## Selecting among crystals that contain selenium by density

The search covers 14 crystals that contain selenium, looking for a density of 4.356 g/cm³ with a tolerance of 0.100 g/cm³. Each candidate is calculated separately with LDA in SIESTA 5.4.2. The table gives the known mean atomic mass of every candidate.

```json
[
  {"candidate": "NbRe3Se4S4 (Pm)", "mean atomic mass (u)": 91.31},
  {"candidate": "LiGeBSe4 (I-4)", "mean atomic mass (u)": 58.04},
  {"candidate": "Zn2BeSe3 (Immm)", "mean atomic mass (u)": 62.78},
  {"candidate": "Mn4Te3Se (Pm-3m)", "mean atomic mass (u)": 85.19},
  {"candidate": "NaBiSe2 (P4/mmm)", "mean atomic mass (u)": 97.48},
  {"candidate": "ZrTiSe4 (I-4m2)", "mean atomic mass (u)": 75.83},
  {"candidate": "Cu3AsSe4 (I-42m)", "mean atomic mass (u)": 72.68},
  {"candidate": "GeSn2Se6 (P-31m)", "mean atomic mass (u)": 87.10},
  {"candidate": "WMoSe2S2 (P3m1)", "mean atomic mass (u)": 83.64},
  {"candidate": "Ga2TeSe (P4/mmm)", "mean atomic mass (u)": 86.50},
  {"candidate": "Cd2Hg2TeSeS2 (Amm2)", "mean atomic mass (u)": 112.09},
  {"candidate": "W2Te3Se (C2/m)", "mean atomic mass (u)": 138.24},
  {"candidate": "SnPbTeSe (P4/nmm)", "mean atomic mass (u)": 133.12},
  {"candidate": "Sb8TeSe3 (P3m1)", "mean atomic mass (u)": 111.55}
]
```

Earlier results show a trend among crystals that contain selenium: the mean atomic mass and the density mostly rise together, so a higher mean atomic mass points to a higher density. The candidates are chosen accordingly. The first candidate is ZrTiSe4, with a density of 5.444 g/cm³. Since the result exceeds the target, the next choice is LiGeBSe4, whose mean atomic mass of 58.04 u is lower. It yields 4.404 g/cm³. With this result the crystal sought is found, and no further candidates are examined.